Using PBE in Quantum ESPRESSO 7.5, I looked for the share of S replaced by Te that brings the band gap of GeS (single layer) to 0.98 eV, to within 0.04 eV. Keep in mind that we can run it at 0, 25, 50, 75 and 100 %, and at no other setting.

The first run was at 75 %, with a result of 0.90 eV.

That is too low, and from one run alone it isn't clear which way to go, so the second run was at 50 %. It gave 1.00 eV. This result is close enough to 0.98 eV, so no further runs are needed. The search took two runs in total.